# Tuning the strain normal to the plane of RuO2 (rutile) by biaxial strain in the (001) plane

I want to know at what biaxial strain in the (001) plane the strain normal to the plane of RuO2 (rutile) comes to 1.022 %, within 0.200 %, and I determine this from PBEsol calculations run in CP2K. My runs are limited to -2.4, -1.2, +1.2 and +2.4 %.

A first calculation at +1.2 % yields -0.931 %. It is known that a crystal that is stretched in a plane usually gets thinner across it. The value I have is too low, so I stepped to -2.4 % on the appropriate side and obtained 1.778 %. A straight line through the last two runs reaches the target at about -1.4 %. The nearest available setting is -1.2 %, which gives 0.903 %. That is within tolerance, so I stopped there.

I list the runs here in the sequence in which I carried them out.

\begin{tabular}{lr}
\hline
strain (\%) & normal strain (\%) \\
\hline
1.2 & -0.931 \\
-2.4 & 1.778 \\
-1.2 & 0.903 \\
\hline
\end{tabular}